The goal is a minimum direct gap of 2.666 eV for PI3 (R-3), give or take 0.060 eV. The question is what pressure gets there. We use GLLB-SC calculations in GPAW to find out. The structures themselves were not relaxed here. That was done before, with r2SCAN+D3(BJ). Runs were possible at a fixed set of settings only. These were 0, 2, 4 and 8 GPa.

At 8 GPa, the calculation gives 2.086 eV. A value that is too low at an end of the range leaves just one direction to go. So the search moves to 4 GPa. This run gives 2.648 eV. This is close enough to the target of 2.666 eV. The search stops after two runs.